At which biaxial strain in the (010) plane does the mean nearest-neighbour distance of CuAsS (Pnma) come to 2.2449 Å, within 0.0008 Å? We determine this with LDA in CP2K 2026.2. Calculations are possible at -1, -0.5, 0, +0.5 and +1 % and at no intermediate or further settings.

Our first run uses -1 % and returns 2.2421 Å.

The value so far is too low. Since stretching a crystal usually moves its atoms apart, the next run moves to 0 %, which gives 2.2490 Å.

A linear estimate from the last two runs places the target near -0.59 %. We run at -0.5 %, the closest setting available, and obtain 2.2451 Å.

This lies within the tolerance of the target, so the search ends.